**Finding the strain along [100] under uniaxial stress that gives AlGa5As3P3 (Cm) the wanted mean nearest-neighbour distance**

The question here is at which strain along [100] under uniaxial stress the mean nearest-neighbour distance of AlGa5As3P3 (Cm) reaches 2.389 Å, within 0.001 Å. We answer it with PBEsol calculations in the unnamed code. Runs can only be done at the following settings: -2, -1, 0, +1 and +2 %.

Starting at 0 %, we get 2.382 Å. Given that stretching a crystal usually moves its atoms apart, and with the last value too low, the search moves on to +1 %. That run gives 2.385 Å. A linear estimate from the last two runs gives about +2.3 %. The nearest setting we can use is +2 %, and it gives 2.389 Å. That meets the target: at +2 % we get 2.389 Å, close enough to 2.389 Å. It took three runs in total.